This section determines the thickness of a film with (11-20) faces at which the minimum direct gap of ZnTe (P6_422) equals 0.595 eV to within 0.020 eV, using PBEsol calculations in GPAW. The calculations were performed on structures relaxed beforehand with HSE06. Only the settings 5, 7.1, 9.2 and 11.4 Å are accessible to the calculations.

The initial run is made at 7.1 Å and yields 0.648 eV.

The value exceeds the target. Since one run does not indicate the direction of change, a second calculation is made at 11.4 Å. It gives 0.507 eV.

Since the results at 7.1 Å and 11.4 Å bracket the target, an intermediate setting, 9.2 Å, is chosen next. The value there is 0.599 eV.

With this result inside the tolerance, the search ends.